We want to find the uniaxial strain along z at which Ag2O (Pn-3m) has a pressure of 2.8 GPa, allowing 0.1 GPa either way. Each run is a calculation with PBEsol in the unnamed plane-wave code. Runs are available at -3, -2.4, -1.8, -1.2 and -0.6 % and at no other settings.

Our starting point is -1.2 %, which gives 1.1 GPa.

It helps to recall that stretching a crystal lowers the pressure in it. With the value too low, this points us toward -1.8 %, which gives 1.7 GPa.

A linear estimate from the last two runs points to about -2.90 %. The nearest setting available is -3 %, and there the result is 2.8 GPa.

This result is close enough to the target, so the search stops after three runs.